Screening crystals of four elements by formation energy

Search over 12 crystals of four elements for a formation energy of -0.6165 eV/atom, within 0.0700 eV/atom. One PBEsol calculation per candidate, run in VASP 6.6.1. The candidates and their volumes per atom, as found in earlier calculations, are as follows.

```
candidate           volume per atom (Å³)
Li2FeP2S6 (P312)                    17.9
Ti4MoAs4C (P3m1)                    14.9
SrZrPt2Bi2 (R3m)                    25.2
MgTi2GeO6 (R3)                      10.9
CsMo2BO8 (P-3m1)                    16.4
GaAgSeS (Pm)                        18.8
MgSnBi2O6 (P4/mmm)                  12.5
SiGe8SnC2 (Cm)                      19.4
MgBeCd2Te4 (P3m1)                   30.9
Al3In3Sb5P (Pm)                     30.1
Li2Cr3SO8 (R-3m)                     9.8
HfW2CN2 (P3m1)                      10.6
```

Earlier results for crystals of four elements show that those with a larger volume per atom mostly have a higher formation energy. This guides the choice of the next candidate.

The search starts at SiGe8SnC2, which gives a formation energy of 0.3441 eV/atom. The result is too high. Moving to a smaller volume per atom, MgTi2GeO6 at 10.9 Å³ gives -2.6545 eV/atom. From the last two results on a straight line, the target lies at about 16.7 Å³ in volume per atom. The run on CsMo2BO8 (16.4 Å³) gives -1.9048 eV/atom. The result is too low. Moving to a larger volume per atom, GaAgSeS at 18.8 Å³ gives -0.2691 eV/atom. A straight line through the last two results puts the target at a volume per atom of about 18.3 Å³. Nearest remaining: Li2FeP2S6 (17.9 Å³), which gives -0.6062 eV/atom. That is within the tolerance around the target of -0.6165 eV/atom, so this crystal is the answer. The search took five runs.